# The electron affinity across single layers and the search for a desired value

To identify, among 10 single layers, a crystal with an electron affinity of 4.52 eV to within 0.04 eV, optB88-vdW calculations in SIESTA are carried out for one candidate after another. The crystal structures had previously been relaxed with r2SCAN+D3(BJ).

The band gap of every candidate is already known from previous calculations. The values are as follows.

| candidate | band gap (eV) |
|---|---|
| WMoS4 | 1.70 |
| HfSeS | 0.92 |
| Nb2SeS3Br4 | 1.45 |
| MoSe2 | 1.48 |
| AsPO4 | 4.49 |
| AlSe | 1.79 |
| ZrHf3Se8 | 0.69 |
| BiSbTe2Se | 0.80 |
| PtSn2S6 | 1.48 |
| Bi2Se3 | 1.26 |

The choice is guided by earlier results for single layers, in which the electron affinity is mostly smaller where the band gap is larger. We begin with MoSe2, which gives 4.16 eV. To raise the result, a candidate with a smaller band gap is needed, and BiSbTe2Se (0.80 eV) is calculated next, giving 4.54 eV. After two runs, BiSbTe2Se is found to meet the target of 4.52 eV, with 4.54 eV.